Finding the biaxial strain in the (001) plane at which HfWO4 (P2_1) reaches a target density

Target: a density of 10.552 g/cm³ (tolerance 0.030 g/cm³) for HfWO4 (P2_1), to be reached by adjusting the biaxial strain in the (001) plane. Method PBE, code VASP. No settings other than -1.5, 0, +1.5 and +3 % can be run.

The first run, at 0 %, gives 10.618 g/cm³.

The current value is too high. Since stretching a crystal usually lowers its density, the next run uses +1.5 %, which gives 10.472 g/cm³.

The target, 10.552 g/cm³, lies between the results for 0 % and +1.5 %, which are adjacent settings. Both miss the tolerance. Closest: 0 % (10.618 g/cm³). A straight line between the two points gives about +0.7 %.